Finding the biaxial strain in the (111) plane at which Si (diamond) reaches a set maximum zone-centre phonon frequency without LO shift

Calculations with rev-vdW-DF2 in CP2K determine at which biaxial strain in the (111) plane the maximum zone-centre phonon frequency without LO shift of Si (diamond) reaches 502.99 cm⁻¹, to within 0.70 cm⁻¹. Calculations are available only at 0, +1.5, +3 and +4.5 %.

The first run, at 0 %, gives 509.00 cm⁻¹. Starting from an end of the range gave a value that was too high. All remaining settings lie on one side, and +3 % is next. The result is 498.52 cm⁻¹.

A straight line through the two latest results meets the target near +1.7 %, so the next run uses +1.5 % and gives 503.29 cm⁻¹. This is within the tolerance, so the search ends.